# Crystals of space group P4_2/mmc: selection by density of states near the Fermi level

The aim is to find, among 14 crystals of space group P4_2/mmc, one with a density of states near the Fermi level of 0.31 states/eV per atom to within 0.04 states/eV per atom. Candidates are calculated one after another using PBEsol in the unnamed plane-wave code. For each candidate, the volume per atom is known from earlier calculations and is given here.

```
candidate,volume per atom (Å³)
LiPbP,25.26
CuO,10.67
ZrH,12.71
LiO,10.36
CuS,17.43
LiPbN,16.56
SnH,15.79
ReW3,15.62
MoH,9.25
TiPtMo2,15.27
AgSnAs,25.45
PtTe,26.17
CoO,9.18
SnSe,29.19
```

Guided by earlier results for crystals of space group P4_2/mmc, in which a larger volume per atom mostly came with a lower density of states near the Fermi level, the search picks its candidates accordingly.

First in line is ZrH. Its calculated density of states near the Fermi level is 0.54 states/eV per atom.

Because the last result is too high, LiPbN is chosen next for its larger volume per atom, 16.56 Å³. It yields 0.24 states/eV per atom.

A straight line through the last two results places the target at a volume per atom of about 15.66 Å³. Of the remaining candidates, ReW3 comes closest (15.62 Å³), and it gives 0.73 states/eV per atom.

Since the result exceeds the target, the next candidate is SnH, with a larger volume per atom of 15.79 Å³. Its result is 0.29 states/eV per atom.

This crystal is therefore the one sought, and the search ends.